Using UPET with PET-MAD-S 1.6, shear modulus is calculated candidate by candidate to find which of 12 crystals of three elements reaches 47.1 GPa within 5.0 GPa. The table below lists the mean nearest-neighbour distance of each candidate, known from earlier calculations.

<table>
<tr><th>candidate</th><th>mean nearest-neighbour distance (Å)</th></tr>
<tr><td>Al7Sb6As (R3m)</td><td>2.628</td></tr>
<tr><td>LaTiSi2 (Pmn2_1)</td><td>2.637</td></tr>
<tr><td>Mg6Se5S (Cm)</td><td>2.537</td></tr>
<tr><td>HfNF (P-1)</td><td>2.057</td></tr>
<tr><td>CsAsTe2 (P4/mbm)</td><td>3.049</td></tr>
<tr><td>WSO6 (R-3)</td><td>1.674</td></tr>
<tr><td>Ca2MgF6 (P-3m1)</td><td>2.204</td></tr>
<tr><td>ZrTa3C4 (Pmmm)</td><td>2.241</td></tr>
<tr><td>Sn2Sb2Te5 (P-1)</td><td>2.969</td></tr>
<tr><td>Y2Al5N7 (R-3m)</td><td>2.125</td></tr>
<tr><td>ZrHf2N2 (P2/m)</td><td>2.276</td></tr>
<tr><td>Ga4InP5 (Cm)</td><td>2.374</td></tr>
</table>

Within crystals of three elements, previous results link a larger mean nearest-neighbour distance mostly to a lower shear modulus. The next candidate is chosen with this in mind.

Starting with WSO6 yields 138.4 GPa.

A larger mean nearest-neighbour distance is needed, and Ga4InP5 (2.374 Å) is calculated next, returning 45.3 GPa.

The result matches the target of 47.1 GPa, so this crystal is the one sought.